**Searching among films that contain aluminium for a target minimum direct gap**

To find the crystal among 11 films that contain aluminium whose minimum direct gap is 1.651 eV, within 0.050 eV, the candidates were calculated one by one with VASP at the PBEsol level.

The following table summarises the mean nearest-neighbour distance of each candidate as known from earlier calculations.

```json
[
  {"candidate": "Al6SbAs5(10-10)", "crystal structure": "P31m", "film": "12.2 Å", "mean nearest-neighbour distance (Å)": 2.4543},
  {"candidate": "AlInO3(11-20)", "crystal structure": "R3c", "film": "5.2 Å", "mean nearest-neighbour distance (Å)": 1.9122},
  {"candidate": "AlBSb2(11-20)", "crystal structure": "R3m", "film": "8.0 Å", "mean nearest-neighbour distance (Å)": 2.3596},
  {"candidate": "AlIn2As3(010)", "crystal structure": "Imm2", "film": "18.9 Å", "mean nearest-neighbour distance (Å)": 2.5191},
  {"candidate": "AlGaInN3(010)", "crystal structure": "Cm", "film": "14.7 Å", "mean nearest-neighbour distance (Å)": 1.9221},
  {"candidate": "AlP(110)", "crystal structure": "zinc blende", "film": "17.4 Å", "mean nearest-neighbour distance (Å)": 2.3517},
  {"candidate": "Al3In2AsP4(100)", "crystal structure": "Imm2", "film": "6.0 Å", "mean nearest-neighbour distance (Å)": 2.3981},
  {"candidate": "AlN(10-10)", "crystal structure": "P6_3/mmc", "film": "14.3 Å", "mean nearest-neighbour distance (Å)": 1.8934},
  {"candidate": "Sc3Al2N5(001)", "crystal structure": "–", "film": "11 Å, Al at the surface", "mean nearest-neighbour distance (Å)": 2.0992},
  {"candidate": "AlGa2InSb4(11-20)", "crystal structure": "P3m1", "film": "6.6 Å", "mean nearest-neighbour distance (Å)": 2.6669},
  {"candidate": "Al2Ga3P5(11-20)", "crystal structure": "R3m", "film": "7.7 Å", "mean nearest-neighbour distance (Å)": 2.3324}
]
```

For films that contain aluminium, earlier results indicate that a larger mean nearest-neighbour distance usually goes together with a smaller minimum direct gap. This helped in deciding which candidate to try.

Starting with AlP(110), the minimum direct gap comes out as 1.474 eV. The result is too low, which points to a smaller mean nearest-neighbour distance. The next candidate is therefore Sc3Al2N5(001), with a mean nearest-neighbour distance of 2.0992 Å, and it gives 0.191 eV. Against the rule of thumb, Sc3Al2N5(001) moved the result further from the target, which shows that the mean nearest-neighbour distance alone does not decide the outcome, and the search goes on. Because the last result is too low, AlN(10-10) was taken next, as its mean nearest-neighbour distance of 1.8934 Å is smaller, and the calculation gives 1.879 eV. Drawing a straight line through the last two results, the target would be reached at a mean nearest-neighbour distance of about 1.9212 Å, so the nearest remaining candidate, AlGaInN3(010) (1.9221 Å), was calculated next and gives 1.243 eV. Since the result is too low, I chose a crystal with a smaller mean nearest-neighbour distance next, namely AlInO3(11-20) (1.9122 Å), and it gives 1.635 eV. This is close enough to the target of 1.651 eV, so this crystal is the one that was sought, found after five runs.